The search covers 10 crystals that contain titanium and looks for a bulk modulus of 108.60 GPa within 3.00 GPa. Each candidate is calculated in turn with rigid-ion Morse in LAMMPS.

The following volumes per atom come from earlier calculations on the candidates.

```
candidate                  volume per atom (Å³)
SrTiO3 (cubic perovskite)                 12.07
Ba2Zr2Ti3O12 (R-3)                        13.26
Ba4TiSnO8 (C2/m)                          15.83
Ca6Ti2CoNiO12 (R32)                       12.15
Ba3ZrTi2O9 (P-3m1)                        13.42
BaCaTiO4 (I4mm)                           13.96
BaSr2Ti3O9 (P-3m1)                        12.33
Sc2Ti2O7 (Fd-3m)                          11.09
MgZrTiO5 (Cmc2_1)                         12.72
BaCa3Ti4O12 (Im-3m)                       11.75
```

Within crystals that contain titanium, candidates with a larger volume per atom have mostly shown a lower bulk modulus in earlier results, which directs the selection.

1. The first candidate is MgZrTiO5, with a bulk modulus of 161.29 GPa.
2. To lower the result, Ba4TiSnO8 is tried, with a larger volume per atom of 15.83 Å³. It gives 101.33 GPa.
3. Next, with a smaller volume per atom: BaCaTiO4 (13.96 Å³), giving 106.67 GPa.

This crystal is the match, found after three runs.